I search 10 films with (100) faces for an ionisation energy of 4.427 eV ± 0.090 eV, calculating one candidate after another with PBE in CP2K.

Known band gaps from earlier calculations, one per candidate:

| candidate | crystal structure | film | band gap (eV) |
|---|---|---|---|
| HfO2(100) | P4_2/nmc | 7.1 Å | 3.93 |
| Si3Sn(100) | Fmm2 | 8.1 Å, H-capped | 1.29 |
| Li3PSe4(100) | I-42m | 14.9 Å | 1.26 |
| SnO2(100) | rutile | 9.7 Å | 1.09 |
| RbO(100) | Immm | 12.5 Å | 0.81 |
| Mg2Zn2HF7(100) | – | 13 Å, H at the surface | 2.27 |
| ScPO4(100) | I-4 | 8.6 Å | 2.53 |
| Si5Ge2C(100) | I-4 | 5.3 Å | 0.62 |
| Si3GeSn2(100) | Imm2 | 6.2 Å, H-capped | 1.08 |
| GaAlN2(100) | Pmn2_1 | 9.5 Å | 2.35 |

Guide for the choice: in earlier results for films with (100) faces, crystals with a larger band gap have mostly had a higher ionisation energy.

My first run is for ScPO4(100). The ionisation energy is 6.811 eV.

Too high. I pick Si3GeSn2(100), with a smaller band gap of 1.08 eV, and get 4.486 eV.

This crystal meets the target, which ends the search after two runs.